### Searching crystals that contain germanium for a target mean nearest-neighbour distance

I look among 8 crystals that contain germanium for one with a mean nearest-neighbour distance of 2.314 Å within 0.030 Å, calculating each candidate in turn with PBEsol in Quantum ESPRESSO 7.5.

The table gives the known mean atomic mass of each candidate.

| candidate | mean atomic mass (u) |
|---|---|
| GeC (P-6m2) | 42.3 |
| Si3Ge (Cm) | 39.2 |
| TiSiGe2O8 (Cmmm) | 29.1 |
| Ge3SnS4 (Cmmm) | 58.1 |
| Ti2PdPtGe2 (P-4m2) | 90.4 |
| Co6Si5Ge (Pmm2) | 47.2 |
| GeSnO3 (cubic perovskite) | 47.9 |
| YTaGe2O8 (I-4m2) | 45.3 |

Earlier results for crystals that contain germanium show that those with a higher mean atomic mass mostly have a larger mean nearest-neighbour distance. I used this to choose among the candidates. My first calculation is for YTaGe2O8 and gives 1.819 Å. The result is too low. I move to a higher mean atomic mass and try Ti2PdPtGe2 (90.4 u), which gives 2.550 Å. Too high, so next comes Ge3SnS4 with a lower mean atomic mass of 58.1 u, giving 2.684 Å. Contrary to the rule of thumb, Ge3SnS4 took the value further from the target. The mean atomic mass clearly does not decide everything, and I go on. Since the value is above the target, I choose Co6Si5Ge, whose mean atomic mass is lower at 47.2 u. Its result is 2.334 Å. The target is met by Co6Si5Ge, at 2.334 Å, after four runs.